This search looks for the share of Al replaced by Cu that gives TiAl (P4/mmm) a lattice parameter a of 2.7986 Å, within 0.0060 Å. All runs use PBEsol in VASP 6.6.1. The available settings are 0, 25, 50, 75 and 100 %. No others can be run.

At 75 %, the first calculation gives 2.6990 Å. The value lies below the target. A second run at 100 % should show the direction. It gives 2.6700 Å. The change was in the wrong direction. A run at 50 %, on the other side, gives 2.6999 Å. Not far enough yet. Going on to 25 % gives 2.7664 Å. Right direction, too short a step. Next: 0 %. Result: 2.7950 Å. This lies within the tolerance. The search ends.